Which of 12 crystals of two elements has a volume per atom of 23.26 Å³, within 0.70 Å³? The volume per atom is calculated for one candidate at a time with RPBE+D4 in VASP. The candidates and their known mean atomic mass are as follows:

```
candidate,structure,mean atomic mass (u)
MoTe2,P2_1/m,117
FePt,P4/mmm,125
SnSe,rock salt,99
InAs,zinc blende,95
WC,rock salt,98
AlN,zinc blende,20
TiAl3,I4/mmm,32
PdBi2,C2/m,175
MgB2,P6/mmm,15
PbTe,rock salt,167
ZrB2,P6/mmm,38
AuW,zinc blende,190
```

In crystals of two elements, mean atomic mass and volume per atom mostly rise together, according to earlier results. So a higher mean atomic mass points to a larger volume per atom. This guides the choice.

The search starts with MgB2. The result is 9.20 Å³. The value is too low. So the next pick is MoTe2, whose mean atomic mass is higher, at 117 u. It gives 23.65 Å³. This crystal meets the target of 23.26 Å³. The search stops here.